Which of 13 crystals with the Heusler structure has a Debye temperature of 496 K, within 20 K? To find out, we run PBEsol calculations in VASP 6.6.1, one candidate per run.

What we have to start with is the mean atomic mass of each one:

```
candidate	mean atomic mass (u)
TmInAu2	169.42
MnCo2Si	50.22
FeCo2Si	50.45
LiCu2Si	40.53
NbV2W	94.66
Al2CoAg	55.19
ZrCo2Sn	81.95
V2ReW	117.98
CdCu2Pb	111.68
LiLuCu2	77.25
VAlFe2	47.40
Ca2HgSb	100.63
ScAlAu2	116.47
```

Here is what guides the choice: among crystals with the Heusler structure, a higher mean atomic mass mostly goes with a lower Debye temperature, going by earlier results. Starting with Al2CoAg, we get a Debye temperature of 370 K. The result lies below the target. The next candidate therefore has a lower mean atomic mass, namely LiCu2Si at 40.53 u, and gives 477 K. So this is the crystal we were looking for.